Which strain along [111] under uniaxial stress gives Cu4SO (P-43m) the wanted uniaxial stress

The question for Cu4SO (P-43m) is which strain along [111] under uniaxial stress gives a uniaxial stress of -0.17 GPa within 0.01 GPa. Runs with PBE+D3(BJ) in CP2K settle it. The available runs cover -2, -1, +1 and +2 % and no other settings.

Starting from -2 %, the calculation returns 0.04 GPa. Run one was made at the edge of the available settings. Its value was too high, which leaves settings on one side only. Setting -1 % comes next and gives 0.03 GPa. Going further in the same direction, the run at +2 % gives -0.17 GPa. This is within the tolerance, so the search stops here.